**Screening crystals of space group Amm2 by mean nearest-neighbour distance**

One of 16 crystals of space group Amm2 is to be found whose mean nearest-neighbour distance is 2.2078 Å, to within 0.0300 Å. PBEsol calculations in VASP 6.6.1 treat one candidate at a time. Known beforehand is the mean atomic mass of every candidate:

| candidate | mean atomic mass (u) |
|---|---|
| Zr2HfTi2NbN6 | 52.80 |
| Al8Sb6AsP | 65.77 |
| Co3Rh3W2 | 106.65 |
| B4SbP3 | 32.24 |
| TiSnPb2S6 | 77.33 |
| Ge7C | 65.05 |
| Ba3HfPb2O9 | 76.59 |
| Sc3Ta3AlGaN2 | 80.24 |
| NbGaPb2O6 | 67.30 |
| B4AsP3 | 26.39 |
| CsPbI3 | 144.16 |
| Y2AlFe2Sb | 73.04 |
| KYTi2O6 | 31.97 |
| Co3PtRu2Si3 | 73.14 |
| NaLaPb2O6 | 67.23 |
| Cd2Hg2TeSeS2 | 112.09 |

Since earlier results for crystals of space group Amm2 mostly pair a higher mean atomic mass with a larger mean nearest-neighbour distance, the search is guided by the mean atomic mass.

The search starts with B4SbP3, which gives 1.9865 Å. To raise the result, the next crystal has a higher mean atomic mass: Zr2HfTi2NbN6, 52.80 u, giving 2.1504 Å. Linear estimate from the last two results: mean atomic mass about 60.00 u. The nearest remaining candidate, Ge7C at 65.05 u, gives 2.2344 Å. The search is over: this is the crystal sought. Total: three runs.